My aim was to find the isotropic strain for which the energy above the undeformed crystal of W (bcc) comes to 62 meV/atom with an accuracy of 7 meV/atom. I did this with r2SCAN in the unnamed code. Runs were possible only at -3, -2.5, -2, -1.5, -1 and -0.5 %, so I had to choose from these values.

For a starting point I chose -1 %. This gave 15 meV/atom.

The value so far was too low. Since the energy rises as the crystal is deformed further, I moved to -2 %, which gave 61 meV/atom. Since this lies within the tolerance, I took it as the final result and stopped.